The search described here concerns the thickness of a film with (010) faces at which the net spin moment per atom of Fe5CoNi2 (Cmm2) attains 2.071 μB, allowing a deviation of 0.002 μB. It relies on calculations with vdW-DF-cx, run in SIESTA 5.4.2. Prior to these calculations, the structures were relaxed with PBEsol. Calculations can be performed only at the following settings: 3.8, 5.8, 7.7 and 9.6 Å.

The starting point is 9.6 Å, which gives 1.964 μB.
At the limit of the range the value obtained was lower than required. The search therefore moves inward to 5.8 Å, for which the calculation gives 2.066 μB.
The last step went in the right direction but not far enough. The next run is therefore made at 3.8 Å, further along, and gives 2.072 μB.
This value lies within the tolerance, and the search concludes.